TiN (rock salt): reaching a target product of resistivity and mean free path by varying the strain along [111] under uniaxial stress

We want to find the strain along [111] under uniaxial stress at which the product of resistivity and mean free path of TiN (rock salt) reaches 5.991 ×10⁻¹⁶ Ω m², within 0.005 ×10⁻¹⁶ Ω m². To answer this, we run PBEsol calculations in VASP 6.6.1. For this question, results are available only for -2, -1, 0, +1 and +2 %.

We begin at 0 %, which gives 5.966 ×10⁻¹⁶ Ω m². Since the result is too low and one run does not show which way to move, a second run follows at +1 %. It yields 5.988 ×10⁻¹⁶ Ω m². Since this falls within the tolerance, the search ends after two runs.